Finding the share of Ag replaced by Cd at which Ag2Pt3 (C2/m) reaches a target lattice parameter a

The aim is to find the share of Ag replaced by Cd at which Ag2Pt3 (C2/m) has a lattice parameter a of 8.7611 Å, within 0.0040 Å. Each run is a PET-MAD-S 1.6 calculation in UPET 0.3.1. The available settings are 0, 8.33, 12.5 and 25 %, and runs at any other setting are not possible.

A first calculation at 0 % yields 8.7334 Å.
Because the first run sat at the edge of the range and its value was too low, the search can only move in one direction. 8.33 % is next and yields 8.7622 Å.
This is within the tolerance, and the search ends after two runs.